The aim is to find the strain along [0001] under uniaxial stress at which ZnBeS2 (R3m) has an isotopically pure lattice thermal conductivity at 300 K of 28.50 W/(m K) to within 0.06 W/(m K), using PBEsol in VASP. The settings open to us are limited to 0, +0.5, +1 and +1.5 %.

We started at 0 %, which gives 29.83 W/(m K). Starting from an extreme setting gave a value above the target. That leaves only the settings on one side, and +1 % comes next, at 29.02 W/(m K). From the last two runs, a linear estimate gives roughly +1.64 %. The run at +1.5 %, the closest available, yields 28.53 W/(m K). That is within the tolerance of the target, so the search stops here.